This search goes through 14 crystals of three elements to find one with a formation energy of −3.099 eV/atom, within 0.100 eV/atom. Candidates are calculated one by one with PBE+U, using VASP.

The mean atomic mass is known for all candidates and is given below.

```
candidate   structure  mean atomic mass (u)
Gd2Ga10Pt3     P4/mbm                   106
TiMnO3            R-3                    30
NiSn2O5          Cmcm                    47
Eu4CoSn12       Im-3m                   123
Li4VF8             P2                    18
Eu2ErRh          Pnma                   144
Eu2Ni5C3       P4/mbm                    63
GdAlFe           Amm2                    80
EuMg2Co9     P6_3/mmc                    61
Gd2CO5           Cmcm                    51
Mn2Cr3O8       P6_3mc                    30
CrIn2F5          Cmcm                    47
Mn2Ag14O9          P3                    71
Tl3Ni2O4         Fddd                    88
```

Among crystals of three elements, a higher mean atomic mass mostly goes with a higher formation energy, as earlier results show. We use this to choose among the candidates. We start with EuMg2Co9, which gives 0.048 eV/atom. The result is above the target. The next choice is a crystal with a lower mean atomic mass: TiMnO3, at 30 u. It gives −2.956 eV/atom. To lower the result, we choose a lower mean atomic mass. The candidate Li4VF8 (18 u) gives −3.126 eV/atom. No further crystals need to be checked, because this result is within the tolerance. This crystal is the one that was looked for.